Which of 12 crystals of space group P-3m1 that contain carbon has a basal-plane thermal expansion coefficient at 300 K of 36.85 ×10⁻⁶/K, to within 1.00 ×10⁻⁶/K? The basal-plane thermal expansion coefficient at 300 K is calculated with PBEsol in VASP 6.6.1, one candidate at a time. Earlier calculations give the bulk modulus of each candidate, as listed below.

```
candidate	bulk modulus (GPa)
Cs2PtC2	38
Zr2TaC2N	280
VMoC2	331
Hf2TaC3	285
TaMoC2	336
Rb2PdC2	35
Hf2TaC2N	293
Hf2TiC2N	264
K2PdC2	38
Ti2TaC2N	299
Rb2PtC2	40
ZrHf2C3	248
```

Earlier results for crystals of space group P-3m1 that contain carbon show that those with a higher bulk modulus mostly have a smaller basal-plane thermal expansion coefficient at 300 K. This guides the choice here, though the rule is drawn from crystals of space group P-3m1 that contain carbon only.

Ti2TaC2N is calculated first and gives 5.89 ×10⁻⁶/K. That is too low, so next comes a crystal with a lower bulk modulus: Cs2PtC2, at 38 GPa. It gives 34.67 ×10⁻⁶/K. Since the value is too low, Rb2PdC2 is chosen for its lower bulk modulus of 35 GPa. Its result is 36.37 ×10⁻⁶/K. That result meets the target of 36.85 ×10⁻⁶/K, and the search stops after three runs.